At which biaxial strain in the (001) plane does Ba4Zn2Bi2AsP (Cm) reach a band gap of 0.277 eV, within 0.010 eV? This is determined by calculations with PBE+D3(BJ) in CP2K 2026.2. The calculations use structures previously relaxed with PBE. No runs are provided outside the set -1.5, 0, +1.5 and +3 %.

The search starts at 0 %, which gives 0.346 eV. Too high. To find the direction, the next run is made at +3 %, giving 0.237 eV.

The last two runs, joined by a straight line, give an estimate of +1.9 %. At +1.5 %, the nearest setting available, the result is 0.310 eV. Result: no setting within the tolerance. Neighbouring settings +1.5 % and +3 % give values on either side of 0.277 eV. The nearer one is +1.5 %, at 0.310 eV. Interpolating linearly, 0.277 eV would be reached at about +2.2 %.